In this example, the strain along [010] under uniaxial stress is sought at which the volume per atom of TaNb2N3 (Cm) reaches 10.60 Å³, within 0.01 Å³. The question is answered by calculations with PBEsol in VASP 6.6.1. Calculations can be run only at the following settings: -0.75, 0, +0.75 and +1.5 %.

The first run is made at 0 %, and a value of 10.65 Å³ is obtained.

So far the result is too high. It is known that stretching a crystal usually gives it more volume. Accordingly, -0.75 % is tried next, and 10.60 Å³ is obtained. The result is close enough to the target, 10.60 Å³, and no further runs are needed. In total, two runs were made.